For WMoSe2S2 (Cm), we search for the number of layers that brings the ionisation energy to 5.37 eV. A result within 0.02 eV counts as a match. The method is r2SCAN+D3(BJ), and the program is VASP. The runs are limited to 1, 2, 3 and 5 layers.

We start at 1 layer. The result is 5.67 eV.

The search started at one end of the range, and the result was too high. That leaves only the settings on one side. I chose 2 layers for the next run. The result was 5.36 eV. This is within the tolerance of the target, so the search ends.